## Matching a required maximum zone-centre phonon frequency without LO shift within crystals that contain silicon

Among 15 crystals that contain silicon, one with a maximum zone-centre phonon frequency without LO shift of 328.4 cm⁻¹ (tolerance 20.0 cm⁻¹) is sought. The maximum zone-centre phonon frequency without LO shift is calculated candidate by candidate using PBE in VASP 6.6.1. The candidates are listed below with their mean atomic mass, which is already known.

```
candidate           mean atomic mass (u)
Pd2SiGe (P4/mmm)                   78.39
SnSiO4 (P2_1)                      35.13
Ti4Si3Ge (P2/m)                    43.54
Ir3Si (Cu3Au type)                151.19
Hf2SiGeO8 (Cmmm)                   48.81
Mg2ZrSiO6 (R3)                     26.39
ZrVSi2 (Cmmm)                      49.58
Mg4SiGeO8 (C2/m)                   23.28
MoSi2 (P6_222)                     50.71
SiGe (Pmma)                        50.36
SrZnSi3 (I4mm)                     47.45
Si7Ge (R3)                         33.65
Li2CdSiS4 (I-4)                    35.33
Hf2Si2PI (P4mm)                    95.17
ZrVSi2 (R-3m)                      49.58
```

Earlier results for crystals that contain silicon show that those with a higher mean atomic mass mostly have a lower maximum zone-centre phonon frequency without LO shift, which guides the choice of candidate. The search starts with MoSi2, which gives 404.9 cm⁻¹. The result exceeds the target, so a crystal with a higher mean atomic mass is needed. Hf2Si2PI, with 95.17 u, gives 318.3 cm⁻¹. With this result the crystal sought has been found, and the search ends.